This entry searches 11 crystals that contain sodium for one with a mean nearest-neighbour distance of 1.296 Å, within 0.040 Å. Candidates are calculated one by one with PET-OMAD-S in UPET.

The mean atomic mass is known for all candidates and is given here.

<table>
<tr><th>candidate</th><th>structure</th><th>mean atomic mass (u)</th></tr>
<tr><td>Na4H3F</td><td>Pm-3m</td><td>14</td></tr>
<tr><td>Na4MgZn3As4</td><td>I-42m</td><td>51</td></tr>
<tr><td>KNa3H4</td><td>Pm-3m</td><td>14</td></tr>
<tr><td>NaBr</td><td>rock salt</td><td>51</td></tr>
<tr><td>Na2TeO3</td><td>Pma2</td><td>37</td></tr>
<tr><td>Na3Sn</td><td>I4/mmm</td><td>47</td></tr>
<tr><td>Na7W</td><td>Pm-3</td><td>43</td></tr>
<tr><td>NaLi3H8N4</td><td>C2</td><td>7</td></tr>
<tr><td>Na2LiGa3Se3S3</td><td>P31m</td><td>50</td></tr>
<tr><td>Na2BeSnSe4</td><td>I-42m</td><td>61</td></tr>
<tr><td>NaS</td><td>P-62m</td><td>28</td></tr>
</table>

Earlier results for crystals that contain sodium show that a higher mean atomic mass mostly goes with a larger mean nearest-neighbour distance. This guides the choice.

The first candidate is Na2LiGa3Se3S3. Its mean nearest-neighbour distance is 2.581 Å. Too high. Next is a crystal with a lower mean atomic mass, NaLi3H8N4 at 7 u. Result: 1.310 Å. This crystal meets the target. Done.